The task is to find, among 10 crystals that contain sulfur, a crystal with a density of 4.654 g/cm³, within 0.100 g/cm³. Candidates are calculated one after another with r2SCAN in VASP 6.6.1.

Each candidate's mean atomic mass is available beforehand and is shown in the table.

\begin{tabular}{lr}
\hline
candidate & mean atomic mass (u) \\
\hline
K2Y2S3O (Pm) & 46 \\
Cd4Se3S (P4/mmm) & 90 \\
Mg3WS6 (Fm-3m) & 45 \\
CsKS2 (P-62m) & 59 \\
HfSnS4 (I-4m2) & 71 \\
LaAlS3 (cubic perovskite) & 52 \\
Cu6BiPS8 (F-43m) & 55 \\
Cd2TeS (P-4m2) & 96 \\
NbCu3Se2S2 (Cmm2) & 63 \\
Hg6Se5S (R3) & 136 \\
\hline
\end{tabular}

Among crystals that contain sulfur, a higher mean atomic mass has mostly been found together with a higher density in earlier results. The search makes use of this. For Cd4Se3S, taken first, the result is 6.646 g/cm³. Since the value lies above the target, LaAlS3 follows, with its lower mean atomic mass of 52 u. It yields 4.301 g/cm³. From the last two results, a linear estimate places the target near a mean atomic mass of 58 u. CsKS2, with 59 u, is the nearest candidate left and gives 2.737 g/cm³. For CsKS2, the value moved away from the target, contrary to the rule of thumb. Evidently the mean atomic mass does not decide the outcome alone, and the search goes on. Since the value lies below the target, HfSnS4 follows, with its higher mean atomic mass of 71 u. It yields 4.650 g/cm³. The result falls within the tolerance, and the search among the crystals stops here after four runs.